At which strain along [100] under uniaxial stress does the band gap of SiGeO4 (Cmmm) come to 2.815 eV, within 0.010 eV? This is determined by calculations with PBE in VASP 6.6.1. The search is confined to -2.4, -1.2, 0, +1.2 and +2.4 %, since runs are possible at these settings only.

A first run at 0 % gives a value of 2.696 eV.

The result lies below the target. A second run at -1.2 % is made to find the direction and yields 2.753 eV.

Fitting a straight line to the last two results puts the target near -2.5 %. A run at -2.4 %, the nearest available setting, yields 2.812 eV.

This agrees with the target within tolerance, which ends the search.